## Biaxial strain in the (001) plane required for a target density of Zr3TiN4 (P4/mmm)

The biaxial strain in the (001) plane is sought at which Zr3TiN4 (P4/mmm) has a density of 6.721 g/cm³ within 0.020 g/cm³. Each run is a PET-MAD-S 1.6 calculation in UPET 0.3.1. The accessible settings are limited to -0.75, 0, +0.75 and +1.5 %.

Starting at 0 % gives 6.753 g/cm³. With the value too high and given that stretching a crystal usually lowers its density, the next run uses +1.5 %. It gives 6.589 g/cm³.

The target lies between the results at 0 % and +1.5 %, so the next run is at +0.75 %, between them. It gives 6.670 g/cm³. No setting meets the tolerance. The target 6.721 g/cm³ lies between the results for 0 % and +0.75 %, but neither is close enough. The nearest is 0 %, with 6.753 g/cm³. Linear interpolation reaches the target at about +0.29 %.